The aim is to find which of 10 crystals that contain gallium has a formation energy of -0.192 eV/atom, within 0.010 eV/atom. The formation energy is calculated for one candidate at a time, with PBE in the unnamed code.

Earlier calculations provide the mean nearest-neighbour distance of the candidates. The following table summarises them.

| candidate | structure | mean nearest-neighbour distance (Å) |
|---|---|---|
| GaIn2SbAs2 | I4mm | 2.77 |
| GaCuSe2 | P3m1 | 2.42 |
| Ga5BiSb4 | I-4m2 | 2.70 |
| Ga2SbP | F-43m | 2.48 |
| Al2Ga2Sb3As | R3m | 2.61 |
| AlGa3P4 | Amm2 | 2.38 |
| ErGa5Co | P4/mmm | 2.62 |
| AlGa4In3As8 | Pm | 2.52 |
| Li2GaInO4 | P-6m2 | 1.86 |
| GaIn2As2P | P3m1 | 2.55 |

Within crystals that contain gallium, earlier results show a trend. Those whose mean nearest-neighbour distance is larger mostly have a formation energy that is higher. This trend guides which candidate is taken next.

The search starts with AlGa4In3As8, which gives -0.310 eV/atom. A result that is too low calls for a larger mean nearest-neighbour distance. The candidate GaIn2As2P has 2.55 Å. It yields -0.250 eV/atom. Since the result is too low, Al2Ga2Sb3As is chosen next for its larger mean nearest-neighbour distance of 2.61 Å. It yields -0.194 eV/atom. With this result, the target of -0.192 eV/atom is met within the tolerance. The crystal sought has thus been found.